Determination of the biaxial strain in the (111) plane that yields a prescribed band gap in RbCl (CsCl type)

At which biaxial strain in the (111) plane does the band gap of RbCl (CsCl type) come to 4.630 eV, within 0.006 eV? This is determined below with PBE in Quantum ESPRESSO. The settings considered here are restricted to 0, +1, +2 and +3 %.

The search is begun at 0 %, where 4.760 eV is found.

Since the result at the outermost setting already exceeded the target, only settings on one side were left. The calculation was then repeated with +2 %, which gave 4.677 eV.

From a straight line through the two most recent results, the target is expected at about +3.1 %. The run is made at +3 %, the nearest available setting, and gives 4.630 eV.

This lies within the tolerance, and the search was concluded after three runs.